### Finding the pressure that gives Ga2CO (P3m1) a target change in volume per atom

The aim of this search is to find the pressure at which the change in volume per atom of Ga2CO (P3m1) reaches -2.6 %, within 0.3 %. Each run is a PBE calculation in VASP 6.6.1. Runs are available only at the following settings: 2.5, 5, 7.5 and 10 GPa.

The search starts at 2.5 GPa, where the result is -1.9 %. The first run used the setting at one end of the available range, and its result was too high. Only settings on one side of it remain, so the next run uses 7.5 GPa, which gives -5.1 %.

The runs at 2.5 GPa and 7.5 GPa bracket the target. A run at 5 GPa, which lies between them, gives -3.6 %. The search ends without a setting inside the tolerance. Between 2.5 GPa and 5 GPa, two adjacent settings, the result passes through -2.6 %, yet neither run is close enough. The nearer one is 2.5 GPa, giving -1.9 %, and a linear estimate puts the target at roughly 3.5 GPa.

For reference, the following table gives each run in sequence, as it was performed.

```
pressure (GPa)  change in volume (%)
2.5                             -1.9
7.5                             -5.1
5                               -3.6
```